# Using the biaxial strain in the (001) plane to reach a given volume per atom for Zn3CdTe4 (Cm)

For Zn3CdTe4 (Cm), which biaxial strain in the (001) plane gives a volume per atom of 28.780 Å³, to within 0.030 Å³? Calculations with PBEsol, run in GPAW, will tell us. Calculations are possible at -2.25, -1.5, -0.75 and 0 %, but not at any setting in between.

Starting at 0 %, we obtain 29.213 Å³. Our value is too high. It is known that stretching a crystal usually gives it more volume, so the search continues with -1.5 %. This gives 28.770 Å³. The target of 28.780 Å³ is met within the tolerance, and the search ends here.